Selecting from crystals of space group P3m1 a crystal with a chosen effective hole mass

We now seek, among 9 crystals of space group P3m1, a crystal with an effective hole mass of 0.384 mₑ, allowing 0.010 mₑ. The effective hole mass is obtained with LDA in SIESTA for one candidate after another.

We begin from the minimum direct gap of the candidates, available from earlier calculations and listed below.

| candidate | minimum direct gap (eV) |
|---|---|
| AlIn3N4 | 0.422 |
| Zn2TeSe | 0.526 |
| ZnCdHgS3 | 0.625 |
| HfSi3C4 | 0.877 |
| CaMg2BiP | 0.693 |
| Sc2AlInN4 | 1.964 |
| Mg3Te2Se | 1.893 |
| Al2GaSb2As | 0.477 |
| Cu5AuBr6 | 0.416 |

The choice is guided by what earlier results show for crystals of space group P3m1: a larger minimum direct gap usually comes with a larger effective hole mass. We begin with Zn2TeSe and obtain 0.205 mₑ. The value falls short, so we pick HfSi3C4, whose minimum direct gap is larger at 0.877 eV. It yields 0.351 mₑ. This is too low, so the next candidate should have a larger minimum direct gap: Mg3Te2Se, with a minimum direct gap of 1.893 eV. It gives 0.439 mₑ. The search therefore finishes without finding the crystal it was meant to find. From the values obtained and the rule behind the choice of candidates, one expects that crystal to have a minimum direct gap in the range from 0.877 eV to 1.893 eV. The candidates still untried all lie outside this range. The closest value seen so far is 0.351 mₑ, obtained for HfSi3C4.